Which of 8 crystals of space group P-43m has a minimum direct gap of 4.6 eV, within 0.1 eV? The search answers this by calculating one candidate at a time with G0W0@PBEsol in VASP 6.6.1. The crystal structures had been relaxed with PBEsol before these calculations.

The following table gives the mean atomic mass of each candidate, known beforehand.

```
candidate  mean atomic mass (u)
ScB3N4                       17
AlB3N4                       14
AlB3P4                       23
InB3N4                       25
AlB3As4                      45
SiSn3C4                      54
Si3Ge4Sn                     62
Y3GaN4                       49
```

For crystals of space group P-43m, earlier results link mean atomic mass and minimum direct gap. A higher value of one mostly comes with a lower value of the other. The choice of candidates follows this.

1. AlB3As4 is calculated first. It gives 1.3 eV.
2. This is below the target. The next crystal is AlB3N4, whose mean atomic mass of 14 u is lower. It gives 5.1 eV.
3. A linear estimate gives about 18 u for the mean atomic mass. Among the remaining crystals, ScB3N4 at 17 u is nearest. It gives 4.5 eV.

This value is close enough to the target. No further crystal is checked.